Which of the crystals of space group P3m1 has the wanted density of states near the Fermi level

The target was a density of states near the Fermi level of 0.38 states/eV per atom, within 0.03 states/eV per atom. The candidates were 10 crystals of space group P3m1. I calculated one at a time, with PBEsol in Elk. Before these runs, the structures were relaxed with a different method, PBE.

These are the known mean atomic masses of the candidates:

| candidate | mean atomic mass (u) |
|---|---|
| NiRhRu2 | 91 |
| TiTaC | 80 |
| TaNbCN | 75 |
| HfTiTaN3 | 75 |
| NiIrRu2 | 113 |
| InBAs2 | 69 |
| HfTaC | 124 |
| HfTiWN3 | 75 |
| Ni2Pt2IrSi4 | 90 |
| Si3Pb | 73 |

Earlier results help here. For crystals of space group P3m1, those with a higher mean atomic mass mostly show a higher density of states near the Fermi level. So the mean atomic mass guides the search.

First up was Si3Pb. The result was 0.19 states/eV per atom.

The result was below the target. So I went to a higher mean atomic mass and chose TiTaC (80 u). That gave 1.00 states/eV per atom.

The value was too high, so the next candidate needed a lower mean atomic mass. TaNbCN has 75 u. Its result was 0.41 states/eV per atom.

This one fits, so I stopped here.